This search runs through 11 crystals that contain magnesium one at a time, calculating the elastic constant C33 with PET-MAD-S 1.6 in UPET, until one gives 74 GPa within 6 GPa.

The table lists the mean nearest-neighbour distance of every candidate, taken from earlier calculations.

```
candidate,structure,mean nearest-neighbour distance (Å)
MgZn2Cd3S6,P3m1,2.42
YMg2,P6/mmm,3.13
MgSnN2,P3m1,2.05
MgMoO4,I4_1/a,1.85
MgZn2SeS2,P3m1,2.37
Mg4Sb2O9,P-3c1,1.99
MgIn2As2,R-3m,2.72
MgZn2Hg3S6,P3m1,2.43
MgZnSe2,P6_3mc,2.49
MgPb3S4,R-3m,2.87
MgHg4S5,I-4,2.51
```

For crystals that contain magnesium, earlier results link a larger mean nearest-neighbour distance to a lower elastic constant C33 in most cases. Candidates are chosen with this in mind.

For MgSnN2, the first candidate, the elastic constant C33 is 214 GPa. Since the value is above the target, the search moves to a larger mean nearest-neighbour distance. MgIn2As2, at 2.72 Å, yields 109 GPa. The last two results define a straight line that reaches the target at a mean nearest-neighbour distance of about 2.94 Å. The next candidate, MgPb3S4 (2.87 Å), gives 100 GPa. The value is too high. The candidate YMg2 has a larger mean nearest-neighbour distance, 3.13 Å, and its result is 51 GPa. After four runs, the search stops without a result. The target was 74 GPa. The results and the search rule place the mean nearest-neighbour distance of the wanted crystal between 2.87 Å and 3.13 Å, and none of the remaining candidates has a mean nearest-neighbour distance in this interval. The nearest value came from YMg2, at 51 GPa.